At what strain along [0001] under uniaxial stress does AlSn (WC type) have a mean nearest-neighbour distance of 2.918 Å, within 0.001 Å? r2SCAN runs in the unnamed plane-wave code are used to find out. Runs are possible only at -4.5, -3, -1.5 and 0 %.

Run one: -1.5 %, giving 2.913 Å.

Because stretching a crystal usually moves its atoms apart, a value that is too low calls for a move toward 0 %. There the result is 2.918 Å.

That is within the tolerance of the target, so the search ends.